The aim is to find the biaxial strain in the (100) plane at which the density of Fe3CoNi (Fmm2) reaches 8.350 g/cm³ within 0.005 g/cm³. Each run uses PET-OMat-S in UPET. Only the settings -3.6, -2.4, -1.2 and 0 % are available for calculation.

A first calculation at -2.4 % gives 8.392 g/cm³.
The search has so far given a value that is too high. We used the fact that stretching a crystal usually lowers its density to choose the next setting. That setting is 0 %. The result is 8.312 g/cm³.
Drawing a straight line through the last two runs gives about -1.1 %. At -1.2 %, the nearest available setting, the result is 8.353 g/cm³.
The target is met within the tolerance. The search ends with this run.